Which biaxial strain in the (001) plane gives ZrTiSn2S8 (C2/m) a mean nearest-neighbour distance of 2.492 Å, within 0.001 Å? To find out, we calculate the mean nearest-neighbour distance with PBEsol in SIESTA 5.4.2 at several settings. We can carry out runs at -3.6, -2.4, -1.2 and 0 % and at no other settings.

The first run, at 0 %, gives 2.498 Å. So far the value is too high. Physics gives a clear hint here: stretching a crystal usually moves its atoms apart. Following that hint, we move to −2.4 % and obtain 2.486 Å. A linear estimate from the last two runs puts the target near −1.2 %. The nearest setting we can use is −1.2 %, and it gives 2.492 Å. This is within the tolerance, and the search ends here after three runs.